**A search of crystals of space group R3m for a specified minimum optical phonon frequency**

Using PET-OMat-S in UPET 0.3.1, the minimum optical phonon frequency is calculated for one candidate after another, in order to find which of 9 crystals of space group R3m reaches 138.12 cm⁻¹ within 4.00 cm⁻¹.

Earlier calculations provide the bulk modulus for every candidate, as shown below.

| candidate | bulk modulus (GPa) |
|---|---|
| HfTaVC2 | 217 |
| CrCd2FePt2 | 91 |
| Ga5Sb4P | 48 |
| ZrSiC2 | 153 |
| TiSiC2 | 172 |
| HfSiC2 | 159 |
| Co2NiRuSi8 | 150 |
| GaInAs2 | 51 |
| CoPt2IrSi8 | 153 |

Since earlier results for crystals of space group R3m show that a higher bulk modulus mostly accompanies a higher minimum optical phonon frequency, this relation serves as a guide in choosing among the candidates.

For TiSiC2, the first candidate, the calculation gives 152.72 cm⁻¹. Since the value is too high, a candidate with a lower bulk modulus is chosen, namely ZrSiC2 (153 GPa). The calculation gives 136.80 cm⁻¹. This crystal is therefore the one sought, and the search ends.